Finding the biaxial strain in the (0001) plane that gives SnS2 (P6_3mc) a target volume per atom

This entry searches for the biaxial strain in the (0001) plane at which SnS2 (P6_3mc) has a volume per atom of 23.71 Å³, within 0.04 Å³. All runs use PBE+D3 in CP2K. Runs are available only at -1.6, -0.8, 0, +0.8 and +1.6 %.

Starting at 0 % gives 23.28 Å³. The value so far is too low. Since stretching a crystal usually gives it more volume, the next setting is +0.8 %. It gives 23.49 Å³. By a straight line through the last two results, the target lies near +1.64 %. So the next run is at +1.6 %. It gives 23.69 Å³. This meets the target of 23.71 Å³. No further runs.